We determine the share of Cs replaced by Rb at which CsPbBr3 (cubic perovskite) has a density of 4.53 g/cm³. The tolerance is 0.02 g/cm³. Calculations use HSE06 as implemented in VASP 6.6.1. Calculations are available only at 0, 25, 50, 75 and 100 %.

Our first run uses 50 % and returns 4.38 g/cm³. This value is too low. One run does not show the direction, so we try 100 %. It gives 4.22 g/cm³. We draw a straight line through the last two results. It reaches the target at about 3 %. At 0 %, the nearest option, we obtain 4.54 g/cm³. It matches 4.53 g/cm³ within the tolerance. The search ends after three runs.